### NaNbN2 (R-3m): setting the band gap by biaxial strain in the (0001) plane

Our goal here: a band gap of 1.11 eV for NaNbN2 (R-3m), within 0.01 eV, by choosing the right biaxial strain in the (0001) plane. All runs are done with WC in SIESTA 5.4.2. All structures used here were first relaxed with r2SCAN. The available settings are 0, +1, +2 and +3 %. Nothing in between can be computed.

Starting at 0 %, we obtain 0.99 eV. The first run used the setting at one end of the range, and its result was too low. That leaves only the settings on one side, so the next run uses +2 %, which gives 1.08 eV.

From the last two runs, a linear estimate puts the target at roughly +2.7 %. We run at +3 %, as close as we can get, and obtain 1.11 eV. This value is close enough to the target, and we stop after three runs.